Among 12 crystals that contain aluminium, one with an electronic permittivity of 8.955 is sought, within 0.200. The electronic permittivity comes from PBE+D3(BJ) runs in Quantum ESPRESSO 7.5, one candidate after the other. All geometries come from an earlier relaxation with PBE.

Below is the minimum direct gap for each candidate, as found in earlier calculations.

| candidate | minimum direct gap (eV) |
|---|---|
| AlN (zinc blende) | 4.01 |
| Al2AsP (P-4m2) | 1.49 |
| AlN (P6_3/mmc) | 3.28 |
| AlHO2 (Pmn2_1) | 5.70 |
| K2NaAlF6 (Fm-3m) | 6.89 |
| NaAlO2 (R-3m) | 4.77 |
| Al3BP4 (P-43m) | 1.33 |
| AlN (wurtzite) | 4.07 |
| AlN (NiAs type) | 4.85 |
| Al3BN4 (P-43m) | 3.36 |
| LiAlO2 (R-3m) | 6.31 |
| AlB3N4 (R3m) | 4.02 |

In earlier results for crystals that contain aluminium, minimum direct gap and electronic permittivity mostly move in opposite directions. A candidate with a larger minimum direct gap is therefore expected to have a lower electronic permittivity. Starting with AlB3N4 gives 4.824. The last result is too low. A smaller minimum direct gap points to Al3BP4 (1.33 eV), which gives 9.280. The last two results, joined by a straight line, reach the target at a minimum direct gap of about 1.53 eV. Of those left, Al2AsP (1.49 eV) is closest. It gives 8.831. This crystal meets the target of 8.955, and the search ends after three runs.